The question is which of 9 films with (11-20) faces that contain phosphorus has an ionisation energy within 0.040 eV of 5.166 eV. PBE calculations in Quantum ESPRESSO 7.5 are done for one candidate at a time. Before the calculations, the structures were relaxed using PBEsol. The table below lists the band gap of each candidate, taken from earlier calculations.

```
candidate       crystal structure                   film  band gap (eV)
GaAlP2(11-20)                   –  8 Å, P at the surface           1.29
Al2InP3(11-20)               P3m1                  7.9 Å           1.40
InBP2(11-20)                  R3m                  7.3 Å           0.58
GeSnPCl(11-20)                R3m                  7.8 Å           0.48
GaBP2(11-20)                 P3m1                  7.0 Å           0.94
AgBiPI(11-20)                 R3m                  8.1 Å           0.74
AlGaPN(11-20)                P3m1                  7.0 Å           1.14
TlSbPBr(11-20)                R3m                  7.9 Å           1.13
AlInAsP(11-20)                R3m                  8.1 Å           1.30
```

Among films with (11-20) faces that contain phosphorus, a larger band gap has mostly gone together with a higher ionisation energy in earlier results, and the choice was made accordingly. For the first candidate, GaAlP2(11-20), the result is 5.574 eV. Too high a value calls for a smaller band gap. The next candidate, GaBP2(11-20) with 0.94 eV, gives 5.162 eV. Since the result agrees with 5.166 eV, this crystal is the one that was looked for.